Tuning the density of SiC (zinc blende) by varying the biaxial strain in the (001) plane

At which biaxial strain in the (001) plane does the density of SiC (zinc blende) come to 3.129 g/cm³, within 0.009 g/cm³? This is found out here by a series of calculations with MS2, carried out in GPAW. Runs are restricted to a fixed set of settings, namely -2, -1, 0, +1 and +2 %.

The search is started at 0 %, where 3.209 g/cm³ is obtained.

So far the result is too high. It is known that stretching a crystal usually lowers its density. Accordingly, +2 % is tried next, and 3.127 g/cm³ is obtained.

The target is therefore met within the tolerance, and the search ends here after two runs.